**Mean nearest-neighbour distance of Si11GeN16 (P1) as a function of strain along [001] under uniaxial stress: locating a target value**

Using GPAW with r2SCAN, a series of runs is made to locate the strain along [001] under uniaxial stress at which the mean nearest-neighbour distance of Si11GeN16 (P1) matches 1.729 Å to within 0.001 Å. Only the settings -2, -1, 0, +1 and +2 % are available for these runs.

The search begins at 0 %, where the value is 1.735 Å. It is known that stretching a crystal usually moves its atoms apart. With the present value too high, the search therefore moves to -1 %, which returns 1.732 Å.

The last two points, joined by a straight line, meet the target at around -2.0 %. Taking the nearest available setting, -2 %, the result is 1.729 Å. That lies within tolerance of the target of 1.729 Å, and the search stops after three runs.